The task is to find, among 13 crystals that contain sodium, one whose band gap is 3.56 eV to within 0.30 eV. Each candidate is calculated in turn with PBE+D4 in CP2K. The structures were not relaxed with the same method: that step was done earlier with PBEsol. To guide the search, we use the mean atomic mass of each candidate, which is already available:

| candidate | mean atomic mass (u) |
|---|---|
| NaLiSe2 (P6_3/mmc) | 46.97 |
| Na2Au (I4/mcm) | 80.98 |
| NaAgH2O2 (Pm) | 27.48 |
| NaC (I4_1/acd) | 17.50 |
| NaLi3F4 (Pm-3m) | 14.98 |
| NaCu3Ag2Cl6 (P31m) | 53.51 |
| Na3As2PBr2 (Fmm2) | 51.20 |
| NaLi2F3 (P2/m) | 15.64 |
| NaCuCl2 (Amm2) | 39.36 |
| NaLi2F3 (P2_1/m) | 15.64 |
| Na2Cu3AgCl6 (P31m) | 46.43 |
| KNaH2O2 (Pm) | 16.02 |
| RbNaLi2O2 (Pmn2_1) | 25.72 |

We can be guided by a trend seen before in crystals that contain sodium: those with a higher mean atomic mass mostly have a smaller band gap. The first candidate is NaLiSe2, and its band gap comes out as 0.33 eV. Too low. We therefore choose RbNaLi2O2, whose mean atomic mass is lower (25.72 u), and find 1.70 eV. We are below the target, so we move to NaLi3F4, with a lower mean atomic mass of 14.98 u. Its result is 7.91 eV. Since the value is too high, we look for a higher mean atomic mass. NaC, at 17.50 u, gives 3.41 eV. Since this crystal meets the target, the search is finished after four runs.